## Search over pressure for a target maximum zone-centre phonon frequency without LO shift of H11C19 (P2_1/c)

The question here is at which pressure the maximum zone-centre phonon frequency without LO shift of H11C19 (P2_1/c) comes within 2.0 cm⁻¹ of 3230.9 cm⁻¹. I answered it with r2SCAN+D3(BJ) calculations in the unnamed code. Calculations are possible at 0, 0.5, 1 and 2 GPa only, and at no other setting.

The first run, at 0 GPa, gives 3209.8 cm⁻¹. The first run was at an extreme setting and gave a value that was too low. Only settings on one side of it remain, so I continued with 0.5 GPa, which gives 3222.0 cm⁻¹. The linear estimate from the last two runs is about 0.86 GPa. I used 1 GPa, the nearest setting available, and it gives 3230.1 cm⁻¹. That result lies close enough to the target of 3230.9 cm⁻¹, and the search stops after three runs.